## Search among single layers that contain selenium for a given electron affinity

The question is which of 11 single layers that contain selenium reaches an electron affinity of 4.45 eV, with a tolerance of 0.06 eV. Candidates are calculated individually with LDA in SIESTA. Before the present calculations, each structure was relaxed with r2SCAN+D3(BJ).

Earlier calculations provide the band gap of all candidates. They are collected in the table below.

\begin{tabular}{lr}
\hline
candidate & band gap (eV) \\
\hline
Zr2Hf3SeS9 & 0.94 \\
WSeS & 1.75 \\
Hf4TiSe10 & 0.15 \\
WMoSe2S2 & 1.54 \\
ZrHf2TiSe8 & 0.22 \\
ZrHf4Se10 & 0.56 \\
In6Se5S & 1.55 \\
Zr2HfTiSe8 & 0.17 \\
W2Se3S & 1.66 \\
Pt2Se3S & 1.39 \\
Sn3Se2S4 & 0.92 \\
\hline
\end{tabular}

The candidates are single layers that contain selenium. For such single layers that contain selenium, earlier results link a larger band gap with a smaller electron affinity in most cases. The choice relies on this link.

Starting with W2Se3S, the result is 3.97 eV.

Below target. Next is Zr2Hf3SeS9, chosen for its smaller band gap (0.94 eV), with the result 5.37 eV.

Fitting a straight line to the last two points gives a target band gap near 1.41 eV. Pt2Se3S, with 1.39 eV, is the nearest candidate left and gives 4.73 eV.

Joining the two most recent results by a straight line indicates a band gap of about 1.59 eV. Among those left, In6Se5S (1.55 eV) lies nearest and gives 4.53 eV.

Result of the search: no match. To meet the target of 4.45 eV, the wanted crystal should have a band gap between 1.55 eV and 1.66 eV, judging from the computed values and the rule used to choose candidates. No untried candidate lies in this range. The best result was 4.53 eV, for In6Se5S.